Using PBE+D3(BJ) in the unnamed plane-wave code, the minimum direct gap is calculated for one candidate after another, in order to find which of 13 sheets that contain selenium reaches 1.4 eV within 0.1 eV. The values of mean nearest-neighbour distance from earlier calculations are collected in the following table.

```
candidate	form	mean nearest-neighbour distance (Å)
W2Se3S	2 layers	2.47
Mo3Se5S	3 layers	2.48
Ga3In3TeSe5	2 layers	2.54
AlGa2In3Se3S3	3 layers	2.49
TiSn3SeS7	2 layers	2.50
Al2SeS	3 layers	2.38
Sb2Se3	4 layers	2.68
AgBiP2Se6	2 layers	2.34
Pt2SnSe3S3	single layer	2.51
GeSn2Se5S	3 layers	2.60
Sn2SeS3	4 layers	2.61
WMoSe4	5 layers	2.53
WSeS	turned 180°, S over a hollow	2.45
```

The choice is guided by earlier results for sheets that contain selenium: where the mean nearest-neighbour distance is larger, the minimum direct gap mostly takes a smaller value. The first crystal calculated is TiSn3SeS7, with a result of 0.5 eV. To raise the result, the search moves to a smaller mean nearest-neighbour distance: AgBiP2Se6, with 2.34 Å, gives 1.4 eV. This lies within the tolerance, and the crystal is accordingly the one sought.